## In search of the right biaxial strain in the (001) plane: the minimum direct gap of BaSrTi2O6 (Fm-3m)

The aim here is to find the biaxial strain in the (001) plane at which BaSrTi2O6 (Fm-3m) attains a minimum direct gap of 1.485 eV, to within 0.010 eV. The answer comes from calculations with PBE, run in CP2K. Calculations are available only at the following settings: 0, +1.5, +3 and +4.5 %.

Starting at +1.5 % gives a value of 1.620 eV. The value exceeds the target. Since one point alone gives no direction, a further run follows at 0 %, yielding 1.699 eV. On a linear estimate from the last two runs, the target lies near +4.1 %. The nearest setting on offer is +4.5 %, with a result of 1.483 eV. The value is acceptably close to 1.485 eV, and no further runs are required.